At which biaxial strain in the (010) plane does the in-plane stress of Si7Ge (Cm) reach -3.1 GPa, within 0.3 GPa? Calculations with Tersoff in LAMMPS answer this. The choice of setting is limited to -1.6, -0.8, +0.8 and +1.6 %.

Start at -0.8 %. The result is -1.6 GPa.

At this point the value is too high. The next setting follows from a known fact: more stretching needs more tensile stress. So we take -1.6 %. This gives -3.3 GPa.

The value lies within the tolerance, so we stop.